### Finding the thickness of a film with (11-20) faces that gives Lu (hcp) the mean nearest-neighbour distance I want

The question is at which thickness of a film with (11-20) faces the mean nearest-neighbour distance of Lu (hcp) reaches 3.321 Å, within 0.003 Å, and PBE calculations in VASP are used to find it. We can run the calculation at 5.3, 7, 8.8 and 10.5 Å and at no other setting.

At 8.8 Å, the first result is 3.339 Å. The result lies above the target, and a second run at 5.3 Å is needed to see which way the value moves. It comes out at 3.288 Å. The target lies between the results at 5.3 Å and 8.8 Å, so the next run is at 7 Å, in between, and it gives 3.319 Å. That meets the target within the tolerance, so we can stop here.